Search among films that contain arsenic for a target electron affinity

Which of 11 films that contain arsenic has an electron affinity of 4.38 eV, within 0.04 eV? I calculated the electron affinity with LDA in CP2K, one candidate at a time. I start from the band gaps obtained in earlier calculations, which the table below gives for each candidate.

```
candidate         crystal structure                    film  band gap (eV)
Ga2In3As2P3(010)               Imm2                   8.1 Å          0.899
GaIn2As3(010)                  Imm2                  12.6 Å          0.469
B3AsN2(100)                    Imm2                   5.7 Å          2.369
Al3InBAs5(11-20)                R3m                   3.9 Å          1.439
NaYAsBr(11-20)                  R3m                  16.5 Å          1.515
In3SbAsP(100)                  Imm2                   8.6 Å          0.606
Mn2As2O7(110)                  C2/m                  10.4 Å          0.690
In2AsP(11-20)                  P3m1                   4.2 Å          1.784
GaTlAsP(11-20)                  R3m                   6.2 Å          0.381
AlGa2As3(010)                  Imm2                  12.1 Å          0.835
ZnGeAs2(110)                      –  8 Å, As at the surface          0.376
```

I relied on a trend seen in earlier results for films that contain arsenic: where the band gap is larger, the electron affinity mostly falls.

1. I started with In3SbAsP(100), which gives 4.20 eV.
2. Too low, so I looked for a smaller band gap and took GaTlAsP(11-20) (0.381 eV). The result is 4.80 eV.
3. A straight line through the last two results puts the target at a band gap of about 0.539 eV. Of the remaining candidates, GaIn2As3(010) comes nearest, at 0.469 eV. It gives 4.36 eV.

This crystal is the one I was looking for.